**Tuning the mean nearest-neighbour distance of CoNiRu2Si4 (Cmmm) by biaxial strain in the (010) plane**

The target is a mean nearest-neighbour distance of 2.469 Å for CoNiRu2Si4 (Cmmm), within 0.001 Å. We calculate with SevenNet-0 in SevenNet 0.13.0 to locate the biaxial strain in the (010) plane that gives it. Runs are available at 0, +0.5, +1 and +1.5 % and at no other setting.

The first run, at 0 %, gives 2.485 Å. The opening run at the edge of the range returns a value above the target. That leaves settings on one side only, and +1 % comes next, with a result of 2.469 Å. With this the search reaches 2.469 Å within the tolerance and stops.